The task is to identify which of 10 crystals of space group Pm reaches a formation energy of −0.848 eV/atom within 0.030 eV/atom. Calculations with PBE+D3(BJ) in VASP treat one candidate at a time. The mean atomic mass of each candidate is already known and is listed below.

| candidate | mean atomic mass (u) |
|---|---|
| Mo4TeSeS6 | 65.2 |
| Mg2CdSn5O8 | 55.2 |
| W2Mo2Te7Se | 127.6 |
| Sb8Te4SeS7 | 89.4 |
| GaSbTeSe2 | 95.4 |
| Zr2WMoS8 | 59.9 |
| HfPtTe2S2 | 115.5 |
| Mo2SeS3 | 61.2 |
| Mo4Te2SeS5 | 73.2 |
| W2SeS3 | 90.5 |

The choice of candidates is guided by earlier results for crystals of space group Pm, in which a higher mean atomic mass mostly coincides with a higher formation energy.

The first candidate is HfPtTe2S2, with a formation energy of −0.748 eV/atom.

Too high a value calls for a lower mean atomic mass, so GaSbTeSe2 (95.4 u) follows. It gives −0.255 eV/atom.

The calculation for GaSbTeSe2 did not bring the result closer to the target, which shows that factors other than the mean atomic mass play a part. The search goes on. Because the result is too high, Mo2SeS3 is calculated next. Its mean atomic mass of 61.2 u is lower, and it yields −0.923 eV/atom.

A straight line through the previous two results reaches the target at a mean atomic mass of about 65.0 u. Calculating Mo4TeSeS6, the closest remaining candidate at 65.2 u, gives −0.850 eV/atom.

This is the crystal that was looked for, and the search ends.